Which of the crystals of three elements has the wanted band gap

Calculations in ABINIT with PBE give the band gap of one candidate at a time. The search covers 12 crystals of three elements. The target is 2.0 eV, within 0.2 eV.

The mean nearest-neighbour distance of every candidate is known from earlier calculations. Here they are.

| candidate | mean nearest-neighbour distance (Å) |
|---|---|
| Ta2MoN3 (P-62m) | 2.07 |
| TaAgO3 (R-3c) | 2.10 |
| LaIr2Si2 (I4/mmm) | 2.59 |
| CdCO3 (R-3c) | 1.50 |
| Tl2SiF6 (Fm-3m) | 2.02 |
| Zr2GeO6 (C2) | 1.85 |
| K2PtBr6 (Fm-3m) | 2.78 |
| MgTaO3 (cubic perovskite) | 2.16 |
| Ga5SbP4 (R3m) | 2.41 |
| HfSnO4 (Cmmm) | 2.09 |
| BaLiP (P-6m2) | 2.83 |
| Cd3SnSe4 (P4/mmm) | 2.85 |

For crystals of three elements, earlier results help. When the mean nearest-neighbour distance is larger, the band gap is mostly smaller. The choice follows this trend. The first candidate is Cd3SnSe4. Its band gap comes out at 0.0 eV. Below target, so the search turns to a smaller mean nearest-neighbour distance. Ga5SbP4 has 2.41 Å and gives 0.0 eV. This falls short. A smaller mean nearest-neighbour distance should help, so Tl2SiF6 is tried. Its mean nearest-neighbour distance is 2.02 Å, its result 5.0 eV. A straight line through the last two results puts the target at a mean nearest-neighbour distance of about 2.25 Å. Of those left, MgTaO3 comes nearest, at 2.16 Å. It gives 0.0 eV. Draw a straight line through the last two results. It reaches the target near a mean nearest-neighbour distance of 2.10 Å. The closest remaining candidate is TaAgO3 (2.10 Å), which gives 2.0 eV. The result matches 2.0 eV within the tolerance. The search among the crystals stops here.